Which of 14 crystals that contain potassium has a minimum direct gap of 4.3 eV, within 0.1 eV? We calculate the minimum direct gap of one candidate at a time with HSE06 in PySCF. The structures come from an earlier relaxation with PBEsol.

The mean atomic mass of every candidate is already known, as the table below lists.

```
candidate	mean atomic mass (u)
K2Te (antifluorite)	68.6
K2Ag2TeSe (P4mm)	83.4
KInSe2 (I4/mcm)	78.0
KZnSb (P6_3/mmc)	75.4
K2GeSnO4 (C2)	41.7
KSnP (P6_3mc)	62.9
KTlI2 (P-3m1)	124.3
KH (rock salt)	20.1
KLiS (P4/nmm)	26.0
K3Bi (Fm-3m)	81.6
K4CuAgP2 (C2/m)	48.7
KCdP (P4/nmm)	60.8
KZnAs (P6_3/mmc)	59.8
KLaS2 (R-3m)	60.5
```

In earlier results for crystals that contain potassium, candidates whose mean atomic mass is higher mostly have a minimum direct gap that is smaller. This guides which one the search tries.

1. The search starts with K4CuAgP2. Its minimum direct gap is 1.8 eV.
2. That is too low, so we pick a crystal with a lower mean atomic mass: KH, with 20.1 u. It gives 4.3 eV.

That matches the target of 4.3 eV, and the search ends after two runs.